## RbCd4As3 (R-3m): determination of the share of As replaced by P that yields a target lattice parameter b

It is to be determined at which share of As replaced by P the lattice parameter b of RbCd4As3 (R-3m) reaches 4.4233 Å, within 0.0070 Å. This is answered by calculations with SevenNet-l3i5 in SevenNet 0.13.0. No setting other than 0, 16.7, 50, 83.3 and 100 % can be used in a run.

At 16.7 %, a value of 4.5572 Å is obtained in the first run. This value is above the target. Since the direction of the required change cannot be inferred from a single run, a second run is made at 50 %, which gives 4.5210 Å. To continue the change that moved the value toward the target, the next run is placed at 83.3 %. The result is 4.4447 Å. A linear estimate places the target at about 93 %. Since 100 % is the nearest setting available, the next run is made there, with a result of 4.4276 Å. This result is accepted as within the tolerance, and the search is concluded.

The table below lists each run described above, in the order of execution.

```
share replaced (%)   b (Å)
16.7                4.5572
50                  4.5210
83.3                4.4447
100                 4.4276
```